The question addressed here is which of 12 crystals that contain bismuth has a band gap of 3.195 eV, within 0.080 eV. The band gap is calculated with LDA in VASP, one candidate at a time. All values refer to crystal structures that had been relaxed with PBEsol in an earlier step. Prior to the search, the mean atomic mass of each candidate is known. These values are given below.

<table>
<tr><th>candidate</th><th>structure</th><th>mean atomic mass (u)</th></tr>
<tr><td>Ba2BiSbO6</td><td>R-3</td><td>70.1</td></tr>
<tr><td>BiSbAsPO8</td><td>Pm</td><td>47.1</td></tr>
<tr><td>VPb2BiO6</td><td>P4/mmm</td><td>77.0</td></tr>
<tr><td>InAu4Bi</td><td>R3</td><td>185.3</td></tr>
<tr><td>Bi2O3</td><td>P31c</td><td>93.2</td></tr>
<tr><td>LiBiO3</td><td>R-3c</td><td>52.8</td></tr>
<tr><td>Bi4PIO4</td><td>C2/m</td><td>105.8</td></tr>
<tr><td>InBiSbAs</td><td>R3m</td><td>130.1</td></tr>
<tr><td>CaMn2AlBi4</td><td>P4mm</td><td>126.6</td></tr>
<tr><td>YBiSbBrO4</td><td>I4/mmm</td><td>70.4</td></tr>
<tr><td>Y3BiSe4</td><td>Pm-3m</td><td>98.9</td></tr>
<tr><td>AlGa2BiO6</td><td>Cm</td><td>47.1</td></tr>
</table>

Among crystals that contain bismuth, a higher mean atomic mass has mostly gone with a smaller band gap in earlier results, and the search makes use of this. For LiBiO3, the first candidate, the calculated band gap is 0.658 eV. The result lies below the target. Moving to a lower mean atomic mass, the next candidate is BiSbAsPO8, at 47.1 u, and it gives 3.216 eV. Having reached the target after two runs, the search ends with this crystal.